The question is which of 14 crystals that contain nitrogen has a mean nearest-neighbour distance of 1.46 Å within 0.03 Å. To answer it, we calculate the mean nearest-neighbour distance with LDA in VASP 6.6.1, taking the candidates one by one.

For each candidate the mean atomic mass is already known, as the following table shows.

| candidate | mean atomic mass (u) |
|---|---|
| TiNbVN3 (P3m1) | 38.96 |
| Sc3AlIn2N6 (C2/m) | 39.63 |
| Ga4Sb2AsN (R3m) | 76.42 |
| MgZnC2N4 (P2/m) | 21.22 |
| MgGeSn2N4 (I-4) | 48.80 |
| ZrSeSN2 (I-4m2) | 46.05 |
| B4Sb2AsN (R3m) | 46.96 |
| HfTiN2 (P-6m2) | 63.59 |
| Hf4CN3 (Pm-3m) | 96.00 |
| MgZn3C4N8 (R-3m) | 23.78 |
| Al3In3P2N4 (P3m1) | 45.28 |
| Si3Ge3N8 (P-6) | 29.59 |
| ZrNbN2 (P-6m2) | 53.04 |
| Si2CN (R-3m) | 20.55 |

Since earlier results for crystals that contain nitrogen mostly pair a higher mean atomic mass with a larger mean nearest-neighbour distance, we can use the mean atomic mass to steer the search among these candidates.

For the first candidate, TiNbVN3, the mean nearest-neighbour distance comes to 2.08 Å. This is too high, so a crystal with a lower mean atomic mass is chosen next: MgZnC2N4, with a mean atomic mass of 21.22 u. It gives 1.46 Å. With this result inside the tolerance, we have found the crystal we were looking for.